Which of 15 crystals of three elements has a band gap of 5.5 eV, within 0.3 eV? We calculate the band gap with HSE06 in VASP, one candidate at a time. A relaxation with PBEsol precedes these calculations and supplies the structures.

The known mean atomic mass of all candidates appears in the following table.

| candidate | structure | mean atomic mass (u) |
|---|---|---|
| GaAl3As4 | Cm | 56 |
| Al2GeO5 | Pnma | 26 |
| PdPtTe4 | P2_1/c | 135 |
| Hg5TeSe4 | I-4m2 | 145 |
| Ga3InO6 | R3 | 42 |
| TaNb2N3 | R32 | 68 |
| TiNiSi | half-Heusler | 45 |
| Li2TiF6 | P4_2/mnm | 20 |
| GaPO4 | I-4 | 27 |
| KTaO3 | cubic perovskite | 54 |
| ZrPtSn | half-Heusler | 135 |
| MgZnO2 | Cm | 30 |
| ZrSeO | P2_13 | 62 |
| CrNF | Cmmm | 28 |
| TaNbO5 | Cm | 51 |

The choice follows a trend from earlier results for crystals of three elements: those with a higher mean atomic mass mostly have a smaller band gap.

1. Starting with GaAl3As4, we find a band gap of 2.1 eV.
2. Too low, so we pick a crystal with a lower mean atomic mass, namely Li2TiF6 at 20 u. It yields 6.7 eV.
3. Since the value is too high, we choose Ga3InO6, with a higher mean atomic mass of 42 u. The calculation gives 3.9 eV.
4. A lower mean atomic mass should raise the value, so we try Al2GeO5 (26 u) and find 5.7 eV.

The crystal thus fulfils the condition, and the search ends after four runs.